### A wanted band gap for AlB3N4 (Imm2): finding the right pressure

In this example, the pressure is sought at which the band gap of AlB3N4 (Imm2) reaches 2.976 eV, within 0.030 eV. The question is answered by calculations with r2SCAN+D3(BJ)-ATM in the unnamed plane-wave code. It should be kept in mind that runs are possible at 0, 2, 4 and 6 GPa and at no other settings.

At 2 GPa, the first run gives 2.738 eV. Since the value is too low and the right direction is not yet known, a second run is made at 0 GPa. This gives 2.996 eV. The result is close enough to the target, 2.976 eV, and no further runs are needed. In total, two runs were made. By interpolation between the runs, a value of exactly 2.976 eV is expected at about 0.16 GPa.